Among 12 crystals that contain niobium, one with a formation energy of -0.38 eV/atom, within 0.08 eV/atom, is sought. Calculations use PBE in the unnamed plane-wave code, one candidate per run. Candidate mean nearest-neighbour distances from earlier calculations are tabulated below.

| candidate | structure | mean nearest-neighbour distance (Å) |
|---|---|---|
| TaNb3W4Mo4 | Cm | 2.74 |
| LiZrNbAg | Pmm2 | 2.69 |
| Nb2SiC | R-3m | 2.33 |
| Hf2Nb3N5 | R-3m | 2.23 |
| TaNb3As2P2 | Cm | 2.56 |
| TiNb3C2N2 | P-6m2 | 2.19 |
| NbInO4 | Cmmm | 2.02 |
| TiNbMo2 | Imm2 | 2.72 |
| NbVSe4 | Pmma | 2.42 |
| NbWO4 | P-42_1m | 2.01 |
| NbCrW2P2 | P4mm | 2.53 |
| HfTa4NbN6 | Cm | 2.19 |

Earlier results for crystals that contain niobium show that a larger mean nearest-neighbour distance mostly goes with a higher formation energy. This guides the choice among crystals that contain niobium.

First run: TiNb3C2N2, giving -0.94 eV/atom.

To raise the value, a crystal with a larger mean nearest-neighbour distance is taken: NbVSe4, at 2.42 Å. Its result is -0.42 eV/atom.

This crystal is the one sought. The search is complete.